Sought: the biaxial strain in the (0001) plane that brings the band gap of Al2SeS (P-6m2) to 2.15 eV, within 0.01 eV. Each run uses HSE06@PBE in GPAW. The crystal structures were relaxed beforehand with PBE+D3(BJ). Runs are restricted to -3.6, -2.4, -1.2 and 0 %, and the search is confined to these settings.

A first run at 0 % yields 1.99 eV. The opening run, at the extreme setting, gave a value below the target. That leaves settings on a single side, and −1.2 % came next, with a result of 2.07 eV. By a straight line through the last two runs, the target lies at about −2.4 %. Taking the nearest setting, −2.4 %, the result is 2.15 eV. That result is within the tolerance, and the search stops after three runs.